Using PET-OMAD-S in UPET, we look for the pressure that brings the lattice parameter a of LiGaTe2 (I-42d) to 6.25 Å, allowing a tolerance of 0.01 Å. No settings other than 0, 0.5, 1 and 2 GPa were considered in the runs.

A first calculation at 0 GPa gives a value of 6.29 Å. The current value is too high, and the physics offers a clear guide here: pressure usually shortens the lattice parameters. Following this, the search turns to 0.5 GPa, where the value is 6.24 Å. With the result now inside the tolerance, the search ends. It required two runs in all.